Which of 9 films that contain tantalum has a work function of 3.636 eV, to within 0.040 eV? The work function is calculated with PBEsol in the unnamed code, one candidate at a time.

The table lists the mean nearest-neighbour distance for each candidate, taken from earlier calculations.

| candidate | crystal structure | film | mean nearest-neighbour distance (Å) |
|---|---|---|---|
| Ta4NbC4(001) | I4/m | 6.7 Å | 2.127 |
| Ti2Ta2NbSi2Ge2(001) | – | 13 Å, Ti at the surface | 2.605 |
| Ta3VW(100) | – | 7 Å, V at the surface | 2.638 |
| Ta6V7(10-11) | R-3m | 8.5 Å | 2.556 |
| TiTa2Nb2N5(100) | C2/m | 13.9 Å | 2.092 |
| TiTa4Mo5(110) | P4/mmm | 6.8 Å | 2.718 |
| Ta8Pd(100) | I4/mmm | 19.3 Å | 2.784 |
| Ta2BP(11-20) | R-3m | 5.0 Å | 2.282 |
| Ta2C(11-20) | – | 8 Å, Ta at the surface | 2.100 |

Earlier results for films that contain tantalum show that those with a larger mean nearest-neighbour distance mostly have a larger work function. This guides the choice here, though the rule is drawn from films that contain tantalum only.

The search starts with Ta2BP(11-20), whose work function comes out at 4.578 eV. Since the value is too high, TiTa2Nb2N5(100) is chosen for its smaller mean nearest-neighbour distance of 2.092 Å. Its result is 3.349 eV. Linear estimate from the last two results: a mean nearest-neighbour distance of about 2.136 Å. The closest remaining candidate is Ta4NbC4(001), at 2.127 Å. It gives 3.653 eV. This crystal is the one sought. The search is complete after three runs.